**Finding the biaxial strain in the (001) plane that gives Ti2SiGeO8 (Imm2) a chosen mean nearest-neighbour distance**

At which biaxial strain in the (001) plane does the mean nearest-neighbour distance of Ti2SiGeO8 (Imm2) reach 1.832 Å, within 0.001 Å? We answer this with PET-OMat-S calculations in UPET 0.3.1. The setting must come from the list -3, -2, -1 and 0 %, as these are the only values at which a run is possible.

We start the search at -1 %, which gives 1.848 Å.
So far the value is too high. Given that stretching a crystal usually moves its atoms apart, the search turns to -3 %, where the calculation yields 1.832 Å.
This meets the target 1.832 Å within the tolerance and ends the search after two runs.